At what strain along [100] under uniaxial stress does the volume per atom of NaMgAs (P4/nmm) reach 22.674 Å³, within 0.010 Å³? Calculations with PBEsol in the unnamed plane-wave code answer this. Runs are possible only at -1.5, -1, -0.5 and 0 %.

Start at -1.5 %. This gives 22.512 Å³. So far the result is too low. We know that stretching a crystal usually gives it more volume. That points to -0.5 %, which gives 22.669 Å³. This meets the target, 22.674 Å³, within the tolerance. The search took two runs.